This search goes through 9 crystals that contain manganese one at a time, calculating the maximum atomic spin moment with revPBE in VASP, until one reaches 3.579 μB within 0.070 μB. The crystal structures had been relaxed beforehand with PBEsol.

From earlier calculations, the candidates have the following densities of states near the Fermi level:

| candidate | DOS within 0.2 eV of the Fermi level (states/eV per atom) |
|---|---|
| LaMnAu2 (P4/mmm) | 0.64 |
| MnInNiAu (F-43m) | 0.56 |
| LaMn2Si2 (I4/mmm) | 0.59 |
| Mn6GaSn (P-6m2) | 1.24 |
| MnCo3 (R-3m) | 1.09 |
| LaMnSi (P4/nmm) | 0.71 |
| MnInNiPt (F-43m) | 0.58 |
| MnInNiPd (F-43m) | 0.56 |
| MnInNiIr (F-43m) | 0.60 |

Going by earlier results for crystals that contain manganese, candidates with a higher density of states near the Fermi level should mostly have a smaller maximum atomic spin moment, so the choice is made on that basis.

For MnCo3, the first candidate, the maximum atomic spin moment is 2.841 μB. Below the target, hence a lower density of states near the Fermi level: LaMnSi, with 0.71 states/eV per atom, gives 1.907 μB. LaMnSi does not follow the rule of thumb: its result lies further from the target, so the density of states near the Fermi level alone is not enough. We continued. Since the value falls short, we chose MnInNiAu, with a lower density of states near the Fermi level of 0.56 states/eV per atom, and obtained 3.738 μB. That is too high, so next is a crystal with a higher density of states near the Fermi level: MnInNiIr, at 0.60 states/eV per atom. It gives 3.588 μB. That identifies the crystal sought, and no further candidates are needed.